**Band gap of crystals of space group Imm2: selection of a candidate**

The band gap of 8 crystals of space group Imm2 is calculated one candidate after another with PBEsol+D3(BJ) in SIESTA 5.4.2, until one is within 0.05 eV of 3.01 eV. The mean atomic mass of each candidate is already known and is listed below.

| candidate | mean atomic mass (u) |
|---|---|
| Ga3AsPN | 55 |
| AlIn2As2P | 73 |
| Ga2InSb3 | 103 |
| Al2BP3 | 26 |
| Al3As2P | 44 |
| Ga2InN3 | 49 |
| SrSi6N8 | 25 |
| Ga3As2P | 65 |

The choice was guided by earlier results for crystals of space group Imm2, in which a higher mean atomic mass mostly comes with a smaller band gap.

The first calculation is for Ga3AsPN and gives 0.00 eV. The value is under the target. Next is SrSi6N8, whose mean atomic mass is lower, at 25 u. The result is 2.99 eV. The target is met by SrSi6N8, with a value of 2.99 eV.